## Among crystals of three elements: a crystal with a specified effective electron mass

The aim is to find, among 12 crystals of three elements, one with an effective electron mass of 0.12 mₑ, to within 0.02 mₑ. The effective electron mass is calculated with LDA (VWN) in FLEUR MaX-R8.1, one candidate at a time. Before the calculations, the structures were relaxed using r2SCAN.

Below is the band gap of each candidate, taken from earlier calculations.

```
candidate,structure,band gap (eV)
B2PN,P-4m2,0.476
CsPbI3,cubic perovskite,1.314
ZrHf2O6,P-3m1,3.390
Sr2Cl2O,Cmmm,3.243
CsPbBr3,cubic perovskite,1.527
Sc3In2N5,Immm,0.922
CsGeBr3,cubic perovskite,0.576
Ca3ZnO4,R-3m,3.117
ScAgF4,R-3m,2.206
CsSnBr3,cubic perovskite,0.439
Ca3ZnO4,Pm-3m,1.026
TaFeSb,half-Heusler,0.818
```

The choice is guided by earlier results for crystals of three elements: where the band gap is larger, the effective electron mass is mostly larger too. First comes CsPbBr3. Its effective electron mass is 0.20 mₑ. That is too high. The next candidate has a smaller band gap: Ca3ZnO4 (Pm-3m) (1.026 eV), which gives 0.19 mₑ. The last result is too high, so a crystal with a smaller band gap comes next: TaFeSb, at 0.818 eV. It gives 0.34 mₑ. The result for TaFeSb moved away from the target, against the rule of thumb, so the band gap is not all that counts. The search continues. As the value is above the target, B2PN is chosen next for its smaller band gap of 0.476 eV. It yields 0.28 mₑ. Above target. Next is CsSnBr3, whose band gap is smaller, at 0.439 eV. It returns 0.10 mₑ. The result is close enough to the target, and the search among crystals stops here.